# Finding the share of N replaced by C that gives TaW2N3 (Amm2) the wanted lattice parameter a

At which share of N replaced by C does the lattice parameter a of TaW2N3 (Amm2) reach 2.92 Å, within 0.01 Å? I answer this question with r2SCAN calculations in VASP. The settings at which I am able to carry out runs are 0, 16.7, 50, 83.3 and 100 %.

At 0 % the calculation gives 2.88 Å.

Since I began at an extreme setting and the value was too low, every remaining candidate lies on one side of it. I therefore move to 50 % and obtain 2.92 Å.

That meets the tolerance, and the search is complete.